We ask at which pressure the volume per atom of Al10WMo (P312) reaches 14.97 Å³, within 0.08 Å³. PBE calculations in Quantum ESPRESSO answer this. Calculations are available only at 0, 4, 8 and 16 GPa.

Run one uses 0 GPa and gives 15.46 Å³. The value so far is too high. Since pressure lowers the volume per atom, the next run uses 8 GPa. It gives 14.59 Å³. A straight line through the last two runs reaches the target at about 4.5 GPa. The nearest available setting is 4 GPa. It gives 14.99 Å³. This is within the tolerance of the target, so the search stops.